The question is this. At what share of O replaced by F does the maximum gap near the Fermi level of Ba2PbO4 (I4/mmm) reach 0.62 eV, within 0.05 eV? We answer it with PBE calculations in Quantum ESPRESSO 7.5. Only a fixed set of settings is allowed: 0, 5, 12.5 and 25 %.

We start at 0 %. The result is 1.29 eV. The first setting was the outermost one available. Its value was too high. So the remaining choices all lie on one side. We try 12.5 % next and obtain 0.60 eV. The target is met, so the search finishes. For a more precise answer, interpolate between the runs. Exactly 0.62 eV corresponds to about 12.14 %.